Which of 9 crystals that contain selenium has an effective hole mass of 0.205 mₑ, within 0.030 mₑ? We calculate the effective hole mass with rVV10 in VASP, one candidate at a time. The structures were not relaxed with the method used for these calculations. They come from an earlier relaxation with PBE+D3(BJ).

From earlier calculations we already know the band gap of every candidate, as the following table shows.

| candidate | structure | band gap (eV) |
|---|---|---|
| GaInSeS | P6_3mc | 0.449 |
| WMoSe2S2 | Cm | 0.748 |
| Ga2In2Se3S | P3m1 | 0.296 |
| MoSe2 | R3m | 0.684 |
| Hf2SeS3 | Cm | 0.674 |
| Al2In2Se3S | P3m1 | 0.989 |
| MoTeSe | R3m | 0.530 |
| Hf3SeS5 | Cm | 0.721 |
| AlGaIn2Se3S | P3m1 | 0.517 |

The choice is guided by earlier results for crystals that contain selenium, in which a larger band gap mostly goes with a larger effective hole mass.

Ga2In2Se3S is the first candidate. Its result is 0.123 mₑ. Since the result is below the target, the next candidate should have a larger band gap. We choose GaInSeS (0.449 eV), which gives 0.191 mₑ. With this result inside the tolerance, the search stops here, after two runs.